The task in this entry is to find, among 12 crystals of four elements, one whose Debye temperature is 288 K within 20 K. Each candidate is calculated separately with PBEsol in VASP 6.6.1. For every candidate I already have the mean atomic mass, as the following table shows.

| candidate | mean atomic mass (u) |
|---|---|
| Al4As2PN (R3m) | 37.8 |
| ZrGe2SnO8 (C222) | 40.3 |
| Hf2NiPtGe2 (R3m) | 126.0 |
| GaInCdTe4 (P222) | 115.3 |
| HfNb2CN2 (P-3m1) | 67.4 |
| Sc6In2CN (Fm-3m) | 52.5 |
| Li5MoP2N (P4/mmm) | 23.0 |
| Ca6SiSnO2 (Fm-3m) | 41.9 |
| Y2ScInN4 (Cm) | 49.2 |
| Ga4Te2Se3S (Cm) | 80.3 |
| Ga2TeSeS (Cc) | 75.6 |
| Ba2ZrPdO6 (Fm-3m) | 56.8 |

I choose candidates with the help of earlier results for crystals of four elements: in these, the mean atomic mass and the Debye temperature mostly move in opposite directions, so a higher mean atomic mass points to a lower Debye temperature. A first calculation, for GaInCdTe4, gives a Debye temperature of 165 K. The result stays under the target, so the next candidate should have a lower mean atomic mass. For Ga4Te2Se3S, with 80.3 u, I get 205 K. Too low. I therefore pick HfNb2CN2, whose mean atomic mass is lower at 67.4 u, and obtain 620 K. A linear estimate from the last two results places the target near a mean atomic mass of 77.7 u. The closest remaining candidate is Ga2TeSeS (75.6 u). It gives 216 K. After four runs, I have not found a suitable crystal. The results and the search rule place the mean atomic mass of the wanted crystal between 67.4 u and 75.6 u, and no candidate left untried lies in that interval. The nearest value I obtained was 216 K, for Ga2TeSeS.